## Matching a prescribed density of states near the Fermi level within crystals that contain niobium

Calculations with r2SCAN in GPAW, carried out for one candidate at a time, are used to find which of 14 crystals that contain niobium has a density of states near the Fermi level of 0.642 states/eV per atom within 0.020 states/eV per atom.

The table below lists the volume per atom of each candidate, taken from earlier calculations.

| candidate | structure | volume per atom (Å³) |
|---|---|---|
| NbPd3 | I4/mmm | 15.3 |
| TaNb3C4 | Pm-3m | 11.2 |
| Nb3Au2 | I4/mmm | 17.8 |
| TaNbGa6 | P4/mmm | 15.7 |
| NbMo2Si5Ge | Cm | 14.1 |
| TaNbWC3 | P3m1 | 10.9 |
| NbCo2Ni | P4/mmm | 11.9 |
| NbHg | Pmma | 19.1 |
| TiNbC2 | P4/mmm | 10.7 |
| NbW | Cmmm | 16.8 |
| TaNbN2 | P-3m1 | 10.8 |
| NbAg | P4/nmm | 17.8 |
| NbMoC2 | P4/mmm | 10.8 |
| TaNb3W4 | Cmmm | 16.9 |

Earlier calculations on crystals that contain niobium indicate that volume per atom and density of states near the Fermi level mostly rise together: a larger volume per atom usually accompanies a higher density of states near the Fermi level. The candidates are chosen accordingly.

TiNbC2 is taken first and gives 0.304 states/eV per atom.

Since the result is too low, NbPd3 is chosen next for its larger volume per atom (15.3 Å³). Its calculation yields 0.457 states/eV per atom.

As the result falls short of the target, the next candidate has a larger volume per atom. This is Nb3Au2, at 17.8 Å³, which gives 0.649 states/eV per atom.

This crystal thus meets the target of 0.642 states/eV per atom within the tolerance and ends the search after three runs.